We look among 13 films that contain sulfur for a minimum direct gap of 2.292 eV, within 0.070 eV. The minimum direct gap is computed for a single candidate at a time, using PBEsol in the unnamed plane-wave code. Earlier calculations give the mean nearest-neighbour distance of each candidate. The table lists them.

| candidate | crystal structure | film | mean nearest-neighbour distance (Å) |
|---|---|---|---|
| Hg5Ge3Pb2S5(11-20) | – | 9 Å, Pb at the surface | 2.54 |
| Zn2CdHg3Se3S3(10-10) | P31m | 6.2 Å | 2.38 |
| Zn2SeS(010) | Cm | 5.8 Å | 2.30 |
| AlAgS2(11-20) | P3m1 | 15.7 Å | 2.34 |
| Mg2ZnSe2S(100) | Cmc2_1 | 18.5 Å | 2.41 |
| MgCdSeS(11-20) | P3m1 | 8.3 Å | 2.46 |
| Sr2MgB2S6(100) | C2/m | 4.8 Å | 2.08 |
| Sr4Ca6S5F10(11-20) | – | 10 Å, Sr at the surface | 2.43 |
| InCdSbS(11-20) | R3m | 8.8 Å | 2.58 |
| MgZn4S5(100) | Imm2 | 3.8 Å | 2.25 |
| Pb3Te2S(100) | I4/mmm | 4.5 Å | 2.90 |
| Cd6TeS5(100) | C2 | 12.6 Å | 2.51 |
| Cu2SiS3(100) | Cmc2_1 | 5.4 Å | 2.15 |

For films that contain sulfur, earlier results point one way. When the mean nearest-neighbour distance is larger, the minimum direct gap is mostly smaller. That helps decide which candidate to try.

First up is Mg2ZnSe2S(100), with a minimum direct gap of 2.499 eV. That is too high. So the next crystal should have a larger mean nearest-neighbour distance. We pick MgCdSeS(11-20), with 2.46 Å. It gives 2.302 eV. So the search has found its crystal. It took two runs.